To find the share of Ga replaced by Al that brings the effective hole mass of GaN (wurtzite) to 0.421 mₑ (within 0.010 mₑ), I ran a series of r2SCAN calculations in GPAW. Runs are only possible at 0, 16.7, 50, 83.3 and 100 %, so I'll stick to those.

First I tried 16.7 %. That gives 0.487 mₑ. That is too high, and one run doesn't tell me which way to go, so I made a second run at 0 %. It gives 0.417 mₑ. That meets the target within the tolerance, after two runs.